There are 12 crystals that contain germanium to choose from, and the target is a Debye temperature of 414.62 K, within 10.00 K. Each candidate gets its own PET-OMat-S calculation in UPET 0.3.1. Known values of mean atomic mass for all candidates are collected below.

| candidate | mean atomic mass (u) |
|---|---|
| WMoSi2Ge2 (Cmm2) | 80.20 |
| GeSe (R3m) | 75.80 |
| Si5Ge7 (P3m1) | 54.07 |
| Ti4Nb4Si5Ge3 (Pm) | 57.59 |
| Nb3Ir3Si2GeSn (Pm) | 110.29 |
| Ge4SnPb (P3m1) | 102.74 |
| VSiGe (F222) | 50.55 |
| Ti4SiGe (P-6m2) | 48.70 |
| Pt6Si3Ge (C2/m) | 132.74 |
| Si8Ge3Sn (P1) | 46.77 |
| Ta3Si5Ge (Cm) | 83.99 |
| CoMoGe2 (P2_1) | 75.04 |

Guided by earlier results for crystals that contain germanium, the search relies on the finding that those with a higher mean atomic mass mostly show a lower Debye temperature.

First up is Ge4SnPb, with a result of 221.00 K.

Since the value is below the target, Ti4Nb4Si5Ge3 follows, its mean atomic mass of 57.59 u being lower. It returns 395.24 K.

A straight line through the last two results puts the target at a mean atomic mass of about 52.57 u. Of the candidates left, Si5Ge7 comes nearest (54.07 u), and it gives 416.66 K.

That matches the target of 414.62 K, so this crystal is the one sought.